**A search over crystals that contain sulfur for a target mean nearest-neighbour distance**

We have 14 crystals that contain sulfur. We want one with a mean nearest-neighbour distance of 2.84 Å, give or take 0.01 Å. Each candidate is calculated separately with PET-OMat-S+D3(BJ) in UPET.

For each candidate, the mean atomic mass is already known. Here it is:

| candidate | mean atomic mass (u) |
|---|---|
| Ag2BiSbS4 (C2/m) | 84.3 |
| Sn3Se4S2 (P3m1) | 81.8 |
| WMo2Te2Se2S2 (P3m1) | 94.8 |
| Mn3HgSeS3 (Pm) | 67.6 |
| AlGaIn2Se3S (P3m1) | 74.4 |
| Sn3Se4S2 (Cm) | 81.8 |
| Al8Te2Se3S3 (P3m1) | 50.3 |
| Zn3HgSeS3 (R3m) | 71.5 |
| Zr3Se2S4 (C2/m) | 62.2 |
| WTeS (R3m) | 114.5 |
| SiSeS (P3m1) | 46.4 |
| ZnCd3Se2S2 (Pmm2) | 78.1 |
| SnSO (P2_13) | 55.6 |
| Bi2Sb2Te3SeS2 (Cm) | 118.7 |

Earlier results give us a hint for crystals that contain sulfur. Those with a higher mean atomic mass mostly have a larger mean nearest-neighbour distance as well. We let this guide the choice. Take ZnCd3Se2S2 first. It gives 2.48 Å. We fell short. So we pick Bi2Sb2Te3SeS2, which has a higher mean atomic mass of 118.7 u. The result is 2.83 Å. This meets 2.84 Å within the tolerance. So the search has found its crystal.